## Screening crystals of space group Pm-3m for a target elastic constant C11

Using PET-OMAD-S in UPET 0.3.1, candidates from 12 crystals of space group Pm-3m are calculated one after another to find an elastic constant C11 of 306.3 GPa, within 20.0 GPa. The table below lists the mean nearest-neighbour distance for each candidate, taken from earlier calculations.

```
candidate  mean nearest-neighbour distance (Å)
CaB6                                      1.86
TiNb3N4                                   2.17
Sr3PbO                                    2.77
Sc3InN4                                   2.26
Ta4C3N                                    2.21
Lu3PbC                                    2.56
Y3AlC                                     2.62
Sc3PbC                                    2.44
Ti3InC                                    2.27
HfV3N4                                    2.10
Ge                                        2.66
Sc3GaSi                                   2.66
```

In earlier results for crystals of space group Pm-3m, the elastic constant C11 is mostly lower where the mean nearest-neighbour distance is larger. This is used to choose the next candidate. Starting with Y3AlC, the calculation gives 180.7 GPa. Too low. Next comes Sc3PbC, whose mean nearest-neighbour distance is smaller, at 2.44 Å, and its result is 219.7 GPa. A straight line through the last two results puts the target at a mean nearest-neighbour distance of about 2.04 Å. Of those left, HfV3N4 comes nearest (2.10 Å), and it gives 645.6 GPa. From a linear estimate through the last two results, the target lies near a mean nearest-neighbour distance of 2.37 Å. The closest remaining candidate is Ti3InC, at 2.27 Å, which gives 283.4 GPa. According to a straight line through the last two points, a mean nearest-neighbour distance of about 2.26 Å should meet the target. The closest remaining choice, Sc3InN4 at 2.26 Å, gives 366.4 GPa. After five runs, the screen ends without a match. Going by the results so far and the rule that guided the search, the wanted crystal should have a mean nearest-neighbour distance between 2.26 Å and 2.27 Å, yet none of the untried candidates falls in that range. The closest result was that of Ti3InC, with 283.4 GPa.